**Setting the minimum direct gap of CdS (P6_3mc) by adjusting the biaxial strain in the (10-10) plane**

This page records a search for the biaxial strain in the (10-10) plane at which the minimum direct gap of CdS (P6_3mc) comes to 1.121 eV, with a tolerance of 0.006 eV. All runs use PBEsol in SIESTA 5.4.2. We can run calculations at 0, +0.5, +1 and +1.5 % and at no other settings.

At 0 %, the first value obtained is 1.205 eV.
With the first run at the end of the available range and its result too high, the search can only move one way. Next is +0.5 %, which gives 1.164 eV.
Drawing a straight line through the last two results puts the target at roughly +1.02 %. We therefore run at +1 %, the closest setting available, and get 1.123 eV.
That is close enough to the target of 1.121 eV, and the search stops after three runs.